The volume per atom of ScInCu2O4 (C2/m) is to reach 13.655 Å³ within 0.010 Å³. The strain along [001] under uniaxial stress needed is found by calculations with SevenNet-l3i5 in SevenNet 0.13.0. Of all settings, only 0, +1, +2 and +3 % can be used for runs.

First run at +2 % gives 13.763 Å³. The result is too high, and stretching a crystal usually gives it more volume. The search therefore continues with +1 %, giving 13.692 Å³. Still short of the target after a step the right way. At 0 %, further on, the result is 13.624 Å³. Between 0 % and +1 % the result passes 13.655 Å³, but neither setting is close enough. Best available: 0 %, 13.624 Å³. Estimated crossing by linear interpolation: about +0.5 %.